## Reaching a target in-plane stress in Pr2CuO4 (I4/mmm) through the biaxial strain in the (001) plane

The task is to find the biaxial strain in the (001) plane that gives Pr2CuO4 (I4/mmm) an in-plane stress of 3.42 GPa within 0.40 GPa. Each run is a PBE calculation in VASP. Runs are restricted to the following settings: -1, -0.5, +0.5 and +1 %.

The first run, at +0.5 %, gives 1.83 GPa. So far the value is too low. The next setting follows from the fact that more stretching needs more tensile stress, which points to +1 %. Its result is 3.60 GPa. That result is within the tolerance of the target, which ends the search.